**Screening crystals that contain bismuth for a wanted effective hole mass**

Goal: find, among 10 crystals that contain bismuth, a crystal whose effective hole mass is 0.43 mₑ give or take 0.04 mₑ. Method: r2SCAN+rVV10, code: VASP 6.6.1, one crystal per run.

For each candidate, the minimum direct gap is known from earlier calculations and is given in the following table.

```
candidate    structure  minimum direct gap (eV)
ScGe2BiTe5        P3m1                    0.716
Zn3Bi2S2Cl8       C2/m                    3.143
BiSBr             Pnma                    2.331
ScBiTe2S           R3m                    0.942
GeBiSbTe4           Pm                    0.369
ScGeBiTe4          R3m                    0.931
GeBiSb3Se7        P3m1                    0.314
Bi2Te3            R-3m                    0.678
BiClO           P4/nmm                    3.378
Ge2BiSb3Te8         Pm                    0.345
```

A useful guide for crystals that contain bismuth: in earlier results, a larger minimum direct gap mostly came with a larger effective hole mass. We choose candidates with this in mind.

We start with GeBiSbTe4, which gives 0.57 mₑ. The result is above the target. We move to a smaller minimum direct gap and pick GeBiSb3Se7 (0.314 eV), which gives 0.22 mₑ. The result is below the target. We move to a larger minimum direct gap and pick Ge2BiSb3Te8 (0.345 eV), which gives 0.45 mₑ. That is close enough to 0.43 mₑ, and this crystal is the one we were after.